Which of 9 crystals of space group Pmm2 that contain platinum has a net spin moment per atom of 1.346 μB, within 0.030 μB? The net spin moment per atom is calculated with PBE in SIESTA, one candidate at a time.

Values of density of states near the Fermi level from earlier calculations are available for all candidates and are shown in the following table.

```json
[
  {"candidate": "Fe2Co2Ni3Pt", "DOS within 0.2 eV of the Fermi level (states/eV per atom)": 0.728},
  {"candidate": "CoNi3PdPt3", "DOS within 0.2 eV of the Fermi level (states/eV per atom)": 1.329},
  {"candidate": "Fe2Ni3Pt3", "DOS within 0.2 eV of the Fermi level (states/eV per atom)": 0.745},
  {"candidate": "MnCoPdPt", "DOS within 0.2 eV of the Fermi level (states/eV per atom)": 0.800},
  {"candidate": "CoNi2Pt", "DOS within 0.2 eV of the Fermi level (states/eV per atom)": 1.384},
  {"candidate": "MnCoNi3Pt3", "DOS within 0.2 eV of the Fermi level (states/eV per atom)": 1.065},
  {"candidate": "FeCoNi3Pt3", "DOS within 0.2 eV of the Fermi level (states/eV per atom)": 1.217},
  {"candidate": "MnNi2Pt", "DOS within 0.2 eV of the Fermi level (states/eV per atom)": 0.919},
  {"candidate": "Ni2PdPt", "DOS within 0.2 eV of the Fermi level (states/eV per atom)": 1.764}
]
```

For crystals of space group Pmm2 that contain platinum, earlier results indicate that the net spin moment per atom is mostly smaller where the density of states near the Fermi level is higher. The choice of candidates follows this trend.

For FeCoNi3Pt3, the first candidate, the net spin moment per atom comes out at 1.050 μB.

The result falls short of the target. Moving to a lower density of states near the Fermi level, we take MnNi2Pt (0.919 states/eV per atom), which gives 1.340 μB.

This crystal meets the target of 1.346 μB, and the search stops here.